Crystals that contain oxygen: a search by minimum direct gap

The task is to find, among 11 crystals that contain oxygen, a crystal whose minimum direct gap is 0.9 eV within 0.1 eV. I run WC in GPAW 26.7.0 for one candidate after another. For the structures themselves I relied on a prior relaxation with PBE. For each candidate I already have the mean atomic mass, shown in the table below.

| candidate | mean atomic mass (u) |
|---|---|
| BiVO4 (I4_1/amd) | 53.99 |
| AlInO3 (R-3c) | 37.96 |
| ScAl2GaO6 (R3) | 26.46 |
| SrZr2PbO6 (Pmm2) | 57.33 |
| InFeO3 (R-3) | 43.73 |
| Na2Pb6BiSbO12 (R-3) | 82.36 |
| RbHg2BO3F2 (R32) | 64.83 |
| HfTiO4 (P2_1) | 48.39 |
| TaPb2BiO6 (Fm-3m) | 90.03 |
| MgTiO3 (R-3) | 24.03 |
| HfGeO4 (I4_1/a) | 52.52 |

Earlier results for crystals that contain oxygen show that those with a higher mean atomic mass mostly have a smaller minimum direct gap. I use this to choose the next candidate.

1. I begin the search with RbHg2BO3F2 and obtain 1.8 eV.
2. This is too high, so I take a crystal with a higher mean atomic mass next: Na2Pb6BiSbO12, whose mean atomic mass is 82.36 u. It gives 1.2 eV.
3. Since the value is too high, I move to TaPb2BiO6, whose mean atomic mass is higher at 90.03 u. The result is 0.9 eV.

This is the crystal I was looking for, so the search ends after three runs.